The target is a density of 6.453 g/cm³ ± 0.008 g/cm³ for ScInN2 (R-3m). The strain along [1-100] under uniaxial stress is varied and each setting is evaluated with PBEsol in CP2K. Calculations are available only at the following settings: 0, +1.5, +3 and +4.5 %.

At 0 %, the initial calculation yields 6.504 g/cm³. It is known that stretching a crystal usually lowers its density. As the value so far is too high, the search moves to +3 %, which gives 6.397 g/cm³. Taking the last two results as linear gives about +1.4 % for the target. The nearest available setting is +1.5 %, with 6.451 g/cm³. This agrees with the target within the tolerance. The search ends after three runs.